A strain normal to the plane of 1.76 %, within 0.20 %, was sought for MgZn3O4 (P3m1) by varying the biaxial strain in the (0001) plane. All runs were performed with PBE in VASP 6.6.1. The settings available for the runs are limited to -2.4, -1.2, +1.2 and +2.4 %.

The search was begun at +1.2 %, where -1.17 % was obtained.

The result up to this point was too low. This, together with the fact that a crystal that is stretched in a plane usually gets thinner across it, led to -1.2 % being calculated next, and 1.14 % was obtained.

A linear estimate from the last two runs places the target near -1.8 %. The run was made at -2.4 %, the closest setting available, and gave 2.22 %.

Between -2.4 % and -1.2 %, two neighbouring settings, the target of 1.76 % is passed, but neither result lies within the tolerance. The nearer one belongs to -2.4 % and amounts to 2.22 %. On a straight line between the two, the target would be reached at about -1.9 %.

In the following table, each run is listed in the order of its execution.

```
strain (%),normal strain (%)
1.2,-1.17
-1.2,1.14
-2.4,2.22
```